Setting the minimum direct gap of Ga2TeSeS (Cc) by shear strain between [010] and [001]

For Ga2TeSeS (Cc), which shear strain between [010] and [001] gives a minimum direct gap of 2.82 eV within 0.01 eV? Calculations with B1WC in VASP answer this. The crystal structures were relaxed beforehand with r2SCAN. The calculations cover 0, +1.5, +3 and +4.5 %. No other settings are available.

The first run is at 0 %. It gives 2.84 eV. Run one was made at an extreme setting and came out too high. That leaves settings on one side only. +3 % is next, with a result of 2.77 eV. A linear estimate puts the target near +0.9 %. The run at +1.5 %, the nearest available, gives 2.82 eV. The result is close enough to 2.82 eV. The search ends here, after three runs.

Run log, in chronological order:

| strain (%) | minimum direct gap (eV) |
|---|---|
| 0 | 2.84 |
| 3 | 2.77 |
| 1.5 | 2.82 |